**Screening crystals that contain selenium for Debye temperature**

Among 11 crystals that contain selenium, one with a Debye temperature of 487 K, to within 10 K, is sought. Each candidate is calculated in turn with PET-OMat-S in UPET.

Earlier calculations give the volume per atom for every candidate, as listed below.

```
candidate	volume per atom (Å³)
MoSeO2 (P4/mmm)	18.3
HgSe (P3_221)	29.3
MoSeO4 (Cmmm)	12.0
Cd2CuAg3Sn2Se8 (C2)	27.9
ZnHgSeS (P4/mmm)	20.8
Sn6Pb2Te2Se5S (Pm)	30.0
GaInCd4Ag2Se8 (Amm2)	28.6
Cd4Te2SeS (P4/mmm)	25.8
Mg3Zn3Cd2Se8 (Cmm2)	26.3
Mg4TeSeS2 (P3m1)	26.6
MgMnSe2 (P-4m2)	26.3
```

For crystals that contain selenium, earlier results link the volume per atom to the Debye temperature: where the volume per atom is larger, the Debye temperature is mostly lower. The choice of candidates follows this.

The first candidate is Cd4Te2SeS, with a Debye temperature of 221 K.

The result falls short of the target. MoSeO2, whose volume per atom is smaller at 18.3 Å³, follows and gives 491 K.

This crystal meets the target of 487 K, so the search stops here.